Selection of a crystal with a required maximum zone-centre phonon frequency without LO shift from crystals of four elements

The aim is to identify, among 9 crystals of four elements, one whose maximum zone-centre phonon frequency without LO shift equals 654.2 cm⁻¹ within 20.0 cm⁻¹. Each candidate is calculated separately in the unnamed plane-wave code using r2SCAN.

The mean nearest-neighbour distance of each candidate is known from earlier calculations and is listed below.

```
candidate   structure  mean nearest-neighbour distance (Å)
Al4CdAs4Se        R3m                                2.465
Mg2GeSnO6          R3                                1.947
Y2Sc3GaN6          R3                                2.086
Ga4CN2O         I-42m                                1.952
HfTi2TaN4       I-4m2                                2.158
Ba2LaRuO6         P-1                                2.159
SrTaNiAs2       I-4m2                                2.666
YScAl2O6        I-42m                                1.937
LaYGa2O6       P4/mmm                                2.067
```

Among crystals of four elements, earlier results indicate that a larger mean nearest-neighbour distance mostly goes with a lower maximum zone-centre phonon frequency without LO shift. The choice of candidates follows this trend.

1. Calculated first, Al4CdAs4Se gives a maximum zone-centre phonon frequency without LO shift of 391.8 cm⁻¹.
2. This lies below the target. With its smaller mean nearest-neighbour distance of 2.158 Å, HfTi2TaN4 is calculated next and gives 583.3 cm⁻¹.
3. A straight line through the last two results puts the target at a mean nearest-neighbour distance of about 2.044 Å. Among the remaining candidates, LaYGa2O6 comes nearest, with 2.067 Å, and it gives 779.2 cm⁻¹.
4. Too high, so Y2Sc3GaN6 is tried next, with a larger mean nearest-neighbour distance of 2.086 Å. Its result is 655.0 cm⁻¹.

This lies within the tolerance around the target of 654.2 cm⁻¹, so this crystal is the one sought. The search required four runs.